Calculations with PBE+D3(BJ) in VASP 6.6.1 were used to find the share of Br replaced by Cl that brings the mean nearest-neighbour distance of Zn2PBr (P3m1) to 2.365 Å within 0.001 Å. The computed settings are restricted to 0, 33.3, 66.7 and 100 %.

The first run, at 100 %, gives 2.337 Å.

An end setting was used first and its value is too low. Only one side is left to search, and 33.3 % comes next, with 2.356 Å.

From a straight line through the previous two runs, the target is expected at about 2 %. The next run was therefore made at 0 % and gives 2.365 Å.

The run at 0 % gives 2.365 Å, which meets the target of 2.365 Å. The search required three runs.